I want the biaxial strain in the (010) plane that brings the density of MgCoO2 (Pmn2_1) to 4.075 g/cm³, within 0.005 g/cm³, and I find it through PBEsol calculations in Quantum ESPRESSO. The workflow only runs at a fixed set of settings, so I can choose among -1, 0, +1 and +2 % and no other values.

Starting at −1 %, I get 4.172 g/cm³. The value so far is too high. Since stretching a crystal usually lowers its density, I moved to 0 %, which gave 4.136 g/cm³.

A straight line through the last two runs reaches the target at about +1.7 %. The nearest available setting is +2 %, which gives 4.075 g/cm³. With 4.075 g/cm³ at +2 %, the target of 4.075 g/cm³ is reached within tolerance after three runs.

Below is the full list of runs described above, from first to last.

```json
[
  {"strain (%)": -1, "density (g/cm³)": 4.172},
  {"strain (%)": 0, "density (g/cm³)": 4.136},
  {"strain (%)": 2, "density (g/cm³)": 4.075}
]
```